The aim is to identify, among 12 crystals that contain hafnium, a crystal with a band gap of 3.23 eV within 0.10 eV, calculating the band gap of one candidate after another with PBE in PySCF.

Already known for all of them, the mean atomic mass is shown in the following table.

| candidate | structure | mean atomic mass (u) |
|---|---|---|
| HfO2 | P4_2/nmc | 70.16 |
| HfTiPb2O6 | Amm2 | 73.68 |
| Ba2HfTiO6 | Amm2 | 59.70 |
| HfGeO4 | P-4m2 | 52.52 |
| HfSiN2O | Cm | 50.12 |
| HfTi3 | Pmmm | 80.52 |
| Hf3GeSn2 | P-6m2 | 140.92 |
| HfTiPb2O6 | Pmm2 | 73.68 |
| Sr2HfPbO6 | Fm-3m | 65.69 |
| SrHfSb2Te2 | P4mm | 127.47 |
| HfTa3C4 | Pm-3m | 96.17 |
| HfSi7C8 | P3m1 | 29.45 |

Earlier results for crystals that contain hafnium show that those with a higher mean atomic mass mostly have a smaller band gap, and this guides the choice of candidates.

Starting with HfTiPb2O6 (Amm2), the calculation gives 2.73 eV. Since the result lies below the target, the next candidate should have a lower mean atomic mass. The crystal Sr2HfPbO6, with 65.69 u, gives 2.38 eV. Contrary to the rule of thumb, Sr2HfPbO6 took the result further from the target, which shows that the mean atomic mass does not decide the matter alone. The search goes on. Since the result lies below the target, the next candidate should have a lower mean atomic mass. The crystal HfSiN2O, with 50.12 u, gives 3.21 eV. With this the result falls inside the tolerance, which identifies the crystal that was looked for.